NbN (WC type): the thickness of a film with (11-20) faces that gives a density of states near the Fermi level of 0.591 states/eV per atom within 0.020 states/eV per atom is sought. Each run uses PW91 in SIESTA. Geometry came from a prior PBEsol relaxation. The available settings are 4.4, 5.9, 7.3 and 8.8 Å, and no others can be run.

At 4.4 Å the result is 0.844 states/eV per atom. Too high on the first run, which already used an extreme setting. The search can only continue on the opposite side. 7.3 Å gives 0.541 states/eV per atom. Next setting 5.9 Å, between 4.4 Å and 7.3 Å. Result: 0.604 states/eV per atom. Close enough to the target of 0.591 states/eV per atom. Search finished.